In this exercise we ask at which biaxial strain in the (0001) plane the band gap of GaInP2 (R3m) reaches 1.551 eV, within 0.030 eV. We answer it with HSE06@PBE calculations in GPAW. All crystal structures were first relaxed with PBEsol, and the calculations were then done on those structures. For this exercise, a calculation can be done at -1.5, 0, +1.5 and +3 %, but not in between or beyond these values.

We start at 0 %. The result is 1.454 eV. Too low so far. To see which way the value moves, we make a second run at +3 %, which gives 0.991 eV. That moved us away from the target. We turn around and run -1.5 %, which gives 1.563 eV. That is close enough to the target of 1.551 eV, and we can stop. For the record, interpolation between the runs puts exactly 1.551 eV at roughly -1.33 %.